**Matching a chosen elastic constant C11 within crystals of space group P3m1**

Runs with PET-OMat-S in UPET 0.3.1 are made on 8 crystals of space group P3m1, one candidate at a time, to find one with an elastic constant C11 of 89.28 GPa to within 10.00 GPa.

From earlier work, the volume per atom of each candidate is as follows.

| candidate | volume per atom (Å³) |
|---|---|
| HfSi2C3 | 12.4 |
| Y2AsN | 24.8 |
| GaIn2AsN2 | 18.3 |
| Ta2W3MoN6 | 12.3 |
| NiPd2PtSi2 | 14.6 |
| Si5Ge | 20.9 |
| HfTa2SiC2 | 13.6 |
| HfSiGe2 | 25.0 |

For crystals of space group P3m1, earlier data show a lower elastic constant C11 mostly accompanying a larger volume per atom. That trend informs which candidate comes next. The first candidate is NiPd2PtSi2, and its elastic constant C11 comes out as 262.88 GPa. Since that is too high, Y2AsN is run next for its larger volume per atom (24.8 Å³). It gives 75.02 GPa. Since that is too low, Si5Ge is run next for its smaller volume per atom (20.9 Å³). It gives 168.11 GPa. Stopping here. The target was 89.28 GPa, and the results together with the guiding rule put the volume per atom between 20.9 Å³ and 24.8 Å³. No candidate still to be tried falls within that window. The nearest we got was Y2AsN's value of 75.02 GPa.